# Point defects in crystals that contain sulfur: a search by change in volume per atom

Using r2SCAN in the unnamed plane-wave code, I calculate the change in volume per atom of 12 point defects in crystals that contain sulfur one by one until one comes to 1.3 %, within 0.2 %. From earlier calculations I already know the distance to the site's neighbours of every candidate:

```
candidate   crystal structure                      defect  mean distance to neighbours (Å)
Ge4Te3S                    Cm                    6.25% Ga                            2.482
Cd4Te3S                  Pmm2  Al-doped, cell of 32 atoms                            2.651
Zn4SeS3                 P-43m  Ga-doped, cell of 32 atoms                            2.486
Ba4Se3S5                   P1  Sb-doped, cell of 36 atoms                            2.542
CuAsS                    Pnma   P-doped, cell of 48 atoms                            2.298
KAuS                     Cmcm  Bi-doped, cell of 24 atoms                            2.655
Mg2AlAgS4               I-42m  Cu-doped, cell of 40 atoms                            2.321
ZnHg3Se2S2               Pmm2   I-doped, cell of 32 atoms                            3.078
Cu2SiS3                    Cc  Bi-doped, cell of 36 atoms                            2.644
In4SeS5                    C2  Cd-doped, cell of 40 atoms                            2.701
ZnHgS2                   P3m1   P-doped, cell of 36 atoms                            2.398
ZnAg2SnS4              Pmn2_1  Br-doped, cell of 32 atoms                            2.810
```

Among point defects in crystals that contain sulfur, earlier results show that a larger distance to the site's neighbours mostly comes with a larger change in volume per atom. So I use the distance to the site's neighbours to decide which candidate to try.

1. For P-doped ZnHgS2, the first candidate, I get a change in volume per atom of -0.1 %.
2. The result is below the target. I therefore choose Ga-doped Zn4SeS3, with a larger distance to the site's neighbours of 2.486 Å, and get 1.3 %.

This is the crystal I was after, which ends the search.